We search for the biaxial strain in the (001) plane that brings the volume per atom of TiInNi2 (Heusler) to 13.361 Å³ ± 0.008 Å³. All runs use LDA in SIESTA. Runs are possible only at -0.75, 0, +0.75 and +1.5 %.

We start at 0 %. The result is 13.402 Å³.

The current result is too high. It is known that stretching a crystal usually gives it more volume. This points to -0.75 %, which gives 13.362 Å³.

That is close enough to 13.361 Å³. No further runs are needed.